Here we search for the biaxial strain in the (0001) plane that brings the volume per atom of SiC (R3m) to 10.51 Å³, to within 0.03 Å³. Each trial is a calculation with EDIP in LAMMPS 22 Jul 2025. Only -1.6, -0.8, 0, +0.8 and +1.6 % are available as settings for the runs, and any answer must be chosen from among them.

Our first calculation, at -1.6 %, yields 10.12 Å³.

With a value that is too low, we can use what physics tells us to pick the next setting. In this case stretching a crystal usually gives it more volume, which points toward 0 %, and that setting gives 10.38 Å³.

A straight line through the last two runs reaches the target at about +0.80 %. The nearest setting available is +0.8 %, and it gives 10.50 Å³.

That result is close enough to the target, 10.51 Å³, and the search ends after three runs.